Using LDA in GPAW, we search for the share of Zr replaced by Nb at which ZrC (rock salt) has a density of 6.93 g/cm³, to within 0.06 g/cm³. Calculations are available only at 0, 25, 50, 75 and 100 %.

The calculation at 100 %, the starting point, gives 8.09 g/cm³.
Because the first run, at the end of the range, produced a value above the target, the search continued on the only side left. The run at 50 % gave 7.50 g/cm³.
Drawing a straight line through the last two results gives about 2 % for the target. At 0 %, the nearest setting available, the result is 6.90 g/cm³.
This value falls within the tolerance, and no further runs are needed.